The question was which of 11 crystals of space group P4/mmm that contain rhodium had an elastic constant C44 of 133.1 GPa, within 5.0 GPa. I calculated the elastic constant C44 for one candidate at a time with MACE-MPA-0 in MACE 0.3.16.

Values of volume per atom for all candidates were available from earlier calculations, as follows:

```
candidate  volume per atom (Å³)
Cu9Pt2Rh                   12.9
Al4CuRh                    16.6
Co2RhMo                    12.7
Al2RhRu                    13.6
Co2RhW                     12.7
Ti2CuRh                    14.7
TaCo2Rh                    13.1
NbRh                       16.0
Y2ZnRh                     21.5
Fe4Co3Rh                   12.2
Hf2VRh                     17.7
```

I relied on a trend seen in earlier results for crystals of space group P4/mmm that contain rhodium: a larger volume per atom mostly came with a lower elastic constant C44.

The first candidate was Cu9Pt2Rh, and its elastic constant C44 came out as 90.3 GPa. The result was below the target, so the next candidate needed a smaller volume per atom. I chose Fe4Co3Rh (12.2 Å³), which gave 135.6 GPa. With this crystal inside the tolerance, the search was complete after two runs.